**Ba2HfTiO6 (P4/mmm): setting the volume per atom by varying the strain along [001] under uniaxial stress**

The question is at which strain along [001] under uniaxial stress the volume per atom of Ba2HfTiO6 (P4/mmm) reaches 14.01 Å³, within 0.01 Å³. This is answered by calculations with PBE in Quantum ESPRESSO. It should be kept in mind that calculations are possible at -0.5, 0, +0.5 and +1 % and at no other settings.

A first calculation was made at 0 %, giving 13.98 Å³. The value so far is too low. Since stretching a crystal usually gives it more volume, the next run uses +0.5 %, which gives 14.01 Å³. This falls within the tolerance, so the search is complete after two runs.